Our task is to find, among 11 magnesium-doped crystals that contain sulfur, a crystal whose change in volume per atom is 1.141 %, within 0.100 %. We use PBEsol in VASP 6.6.1 and calculate one candidate after another. From earlier calculations we already know the distance to the site's neighbours of each candidate. Here they are:

```
candidate	crystal structure	defect	mean distance to neighbours (Å)
K2SnAs2S6	P-3	Mg-doped, cell of 33 atoms	2.52
Zn3CdSeS3	P3m1	Mg-doped, +3% biaxial strain in the (0001) plane, cell of 32 atoms	2.47
ZnS	P6_3mc	Mg-doped, cell of 36 atoms	2.42
Zn2SeS	R3m	Mg-doped, cell of 28 atoms	2.48
Ni3Pb2S2	R-3m	Mg-doped, cell of 28 atoms	2.35
LiTaS2	P6_3/mmc	Mg-doped, cell of 32 atoms	2.54
Na2Cd3S4	P-43m	Mg-doped, cell of 36 atoms	2.49
Al2Hg3S6	R3	Mg-doped, cell of 33 atoms	2.47
Zn5Cd3S8	P3m1	Mg-doped, cell of 48 atoms	2.45
Co3S4	Fd-3m	Mg-doped, cell of 28 atoms	2.44
Na2Zn2S3	P2_1/c	Mg-doped, cell of 28 atoms	2.47
```

We can use a trend seen in earlier results for magnesium-doped crystals that contain sulfur. Those with a larger distance to the site's neighbours mostly have a smaller change in volume per atom, which tells us where to look.

1. For Mg-doped Zn3CdSeS3, the first one we try, the change in volume per atom is 0.421 %.
2. The value is below the target. We move to a smaller distance to the site's neighbours and pick Mg-doped Co3S4, with 2.44 Å, which gives 3.297 %.
3. The linear estimate from the last two results is a distance to the site's neighbours of about 2.46 Å. Among those left, Mg-doped Zn5Cd3S8 is nearest at 2.45 Å, and its result is 0.676 %.

Here the search comes to an end without a hit. To see why, look at the range: based on what we have computed and the rule behind the search, the distance to the site's neighbours should sit between 2.44 Å and 2.45 Å. Every candidate still left lies outside it. Of the crystals we did compute, Mg-doped Zn5Cd3S8 came closest, with 0.676 %.